Among 9 films that contain tantalum, we looked for a surface energy of 1.1 J/m² to within 0.1 J/m², calculating one candidate at a time with SevenNet-0 in SevenNet. Earlier calculations had given the mean nearest-neighbour distance for every candidate, as shown in the following table.

| candidate | crystal structure | film | mean nearest-neighbour distance (Å) |
|---|---|---|---|
| ZrTa2C3(010) | Immm | 9.1 Å | 2.201 |
| TaNb3N4(100) | Imm2 | 4.4 Å | 2.109 |
| TaNi3(100) | Pmmn | 6.4 Å | 2.497 |
| TaSi2(0001) | P6_222 | 6.6 Å | 2.585 |
| TaGe2(0001) | P6_222 | 11.2 Å | 2.658 |
| TaGaO4(010) | Pmc2_1 | 10.0 Å | 1.953 |
| TaMoN2(10-10) | P-3m1 | 5.0 Å | 2.102 |
| TaW6(010) | Fmmm | 9.0 Å | 2.681 |
| TaAlSiC(11-20) | R3m | 4.5 Å | 2.177 |

Among films that contain tantalum, a larger mean nearest-neighbour distance had mostly gone with a higher surface energy in earlier results, and we chose candidates accordingly.

For TaNb3N4(100), the first candidate, the result was 1.6 J/m².

Too high. The next candidate, TaGaO4(010), had a smaller mean nearest-neighbour distance of 1.953 Å and came out at 0.3 J/m².

Following a straight line through the last two points, we aimed for a mean nearest-neighbour distance of about 2.049 Å. The nearest remaining crystal, TaMoN2(10-10) at 2.102 Å, gave 1.1 J/m².

The result was within the tolerance, and the search ended with this crystal.